# Matching a target mean nearest-neighbour distance within crystals of space group R3m that contain nitrogen

Target: a mean nearest-neighbour distance of 2.3611 Å, within 0.0500 Å. Candidates: 13 crystals of space group R3m that contain nitrogen. I calculate them one by one with r2SCAN+rVV10, in the unnamed plane-wave code.

The table gives the known mean atomic mass of every candidate.

```
candidate     mean atomic mass (u)
Y3GaInN5                        52
Sc3AlGaN5                       30
YSc3AlN5                        32
SrCaNCl                         44
Nb4CrCN4                        49
ZnSiN2                          30
BaSrCa2N2Cl2                    51
Cu2HN                           36
Y2ScGaN4                        44
Li2HN                            7
In2B3As2N3                      45
TiVCN                           31
BN                              12
```

Previous results for crystals of space group R3m that contain nitrogen link mean atomic mass and mean nearest-neighbour distance. Those with a higher mean atomic mass mostly have a larger mean nearest-neighbour distance, and I choose on that basis.

I start with Y2ScGaN4. Its mean nearest-neighbour distance comes out at 2.2937 Å.

Too low a result was obtained, and the next candidate, In2B3As2N3, was picked for its higher mean atomic mass of 45 u. Its result is 1.8172 Å.

The result for In2B3As2N3 moved away from the target, against the rule of thumb. So the mean atomic mass is not all that counts. I continue. Since the value is too low, the next candidate is Y3GaInN5, whose mean atomic mass is higher (52 u). Result: 2.3384 Å.

With 2.3384 Å, Y3GaInN5 meets the target. I needed three runs.